Let us ask at what biaxial strain in the (100) plane the mean nearest-neighbour distance of TaAlO4 (Cmmm) equals 1.9282 Å, allowing a tolerance of 0.0020 Å. The answer comes from calculations with PBEsol, made in SIESTA 5.4.2. We are restricted to the settings -1, 0, +1 and +2 %, since these are the only ones for which calculations can be run.

The search starts at 0 %, where the calculation gives 1.9438 Å.

The value so far is too high. Since stretching a crystal usually moves its atoms apart, the next setting lies on the side that corrects this, and it is -1 %. It gives 1.9284 Å.

That is within the tolerance, and the search stops here.